At what biaxial strain in the (0001) plane does the mean nearest-neighbour distance of YAlO3 (R-3) reach 1.985 Å, to within 0.001 Å? We answer this with calculations using PBEsol in VASP 6.6.1. The choice is restricted to 0, +0.5, +1 and +1.5 %, since these are the only settings at which a run can be made.

We begin at +0.5 % and obtain 1.972 Å. So far the value is too low. Physics gives a clear hint here: stretching a crystal usually moves its atoms apart. Following that hint, we move to +1.5 % and obtain 1.985 Å. This meets the tolerance, and no further runs are needed.